**Determination of the biaxial strain in the (11-20) plane required for a target maximum zone-centre phonon frequency without LO shift in BaTiO3 (R3m)**

The maximum zone-centre phonon frequency without LO shift of BaTiO3 (R3m) was calculated with the unnamed code at the PBEsol level for several values of the biaxial strain in the (11-20) plane, until a value of 525 cm⁻¹ was reached within 2 cm⁻¹. The search is limited to the values -1.6, -0.8, 0, +0.8 and +1.6 %, at which calculations can be performed.

At 0 %, a value of 517 cm⁻¹ was obtained. The value was too low. To establish the direction of the change, a further run was carried out at -0.8 %, which gave 509 cm⁻¹. A straight line through the last two runs reaches the target at about +0.80 %. The nearest available setting, +0.8 %, gave 526 cm⁻¹. The target is thus reached at +0.8 %, with 526 cm⁻¹, after three runs in total.